### Candidates from films with (001) faces for a given work function

Question: which of 13 films with (001) faces has a work function of 3.038 eV, within 0.090 eV? The work function is calculated for one candidate at a time, with PBE in SIESTA.

Known mean nearest-neighbour distance values for the candidates, from earlier calculations:

```
candidate	crystal structure	film	mean nearest-neighbour distance (Å)
Ni4W(001)	I4/m	5.3 Å	2.47
TiCu(001)	P4/nmm	11.8 Å	2.59
Fe5Ni7Ru2(001)	–	9 Å, Ru at the surface	2.46
BaSi(001)	Cmcm	8.3 Å	2.90
CaSi(001)	Cmcm	7.7 Å	2.76
TiB(001)	Pnma	6.8 Å	2.02
PdF2(001)	rutile	5.2 Å	2.00
CoNiSiGe(001)	P2_1	9.2 Å	2.35
Al2CuAg2(001)	C2/m	13.9 Å	2.73
Ni2SiGe(001)	P2_1/m	11.5 Å	2.32
Hf2Cu(001)	I4/mmm	22.3 Å	2.83
ZnPt(001)	–	7 Å, Pt at the surface	2.57
Sr2AuC(001)	Cmcm	5.0 Å	2.78
```

Among films with (001) faces, a larger mean nearest-neighbour distance mostly goes with a smaller work function, according to earlier results. The choice follows this.

First candidate: ZnPt(001), with a work function of 4.709 eV.

To bring the value down, BaSi(001) is chosen (mean nearest-neighbour distance 2.90 Å, larger). Result: 2.068 eV.

By a straight-line estimate the target lies at a mean nearest-neighbour distance of about 2.78 Å. Next is Sr2AuC(001) (2.78 Å), the closest left: 2.368 eV.

The result is below target. Next comes TiCu(001), whose mean nearest-neighbour distance is smaller at 2.59 Å, and it gives 3.136 eV.

The result is above target. Next comes Al2CuAg2(001), whose mean nearest-neighbour distance is larger at 2.73 Å, and it gives 3.836 eV.

For Al2CuAg2(001) the value went the wrong way. The mean nearest-neighbour distance alone does not decide the outcome. Since the value is too high, a crystal with a larger mean nearest-neighbour distance is chosen next. This is CaSi(001), with 2.76 Å, and it gives 3.084 eV.

This is the crystal that was looked for, so the search stops here.